## Matching the substitution energy to a target across chlorine-doped crystals

Task: among 12 chlorine-doped crystals, find one with a substitution energy of 2.47 eV ± 0.20 eV. Each candidate is calculated separately with PBEsol in VASP 6.6.1.

The candidates and their distances to the site's neighbours, as obtained in earlier calculations:

```
candidate     crystal structure                                                               defect  mean distance to neighbours (Å)
CoS2                       Pa-3                                           Cl-doped, cell of 24 atoms                           2.3939
PtBiTe                    P2_13                                           Cl-doped, cell of 24 atoms                           2.8079
Ti5S8                      C2/m                                           Cl-doped, cell of 26 atoms                           2.5571
LiGaS2                    P-3m1                                           Cl-doped, cell of 36 atoms                           2.6574
FeF3                       R-3c                                           Cl-doped, cell of 32 atoms                           2.2761
ZnCdSeS                    P3m1                                           Cl-doped, cell of 36 atoms                           2.7244
Bi2Sb2Te3Se3                  –                                    Cl-doped, sheet, cell of 20 atoms                           3.1629
SiGeO4                     Cmmm                                           Cl-doped, cell of 24 atoms                           2.3454
LaTa3O9                    C2/m                                           Cl-doped, cell of 26 atoms                           2.4277
Al2CuS2O2                  Imma                                           Cl-doped, cell of 28 atoms                           2.5095
HfWN2                     P-6m2                                           Cl-doped, cell of 36 atoms                           2.4938
SnO2                   P4_2/mnm  Cl-doped, −0.8% biaxial strain in the (001) plane, cell of 24 atoms                           2.4222
```

The distance to the site's neighbours serves as a guide here, since earlier results for chlorine-doped crystals show that a larger distance to the site's neighbours mostly comes with a lower substitution energy.

We start with Cl-doped ZnCdSeS and obtain 0.80 eV.

The result is below the target. We move to a smaller distance to the site's neighbours and take Cl-doped Ti5S8 (2.5571 Å), which gives 0.10 eV.

The result for Cl-doped Ti5S8 moved away from the target, against the rule of thumb, so the distance to the site's neighbours is not all that matters. Since that is too low, Cl-doped FeF3, with a smaller distance to the site's neighbours of 2.2761 Å, is next. Result: 2.34 eV.

After three runs, Cl-doped FeF3 gives 2.34 eV, which meets the target.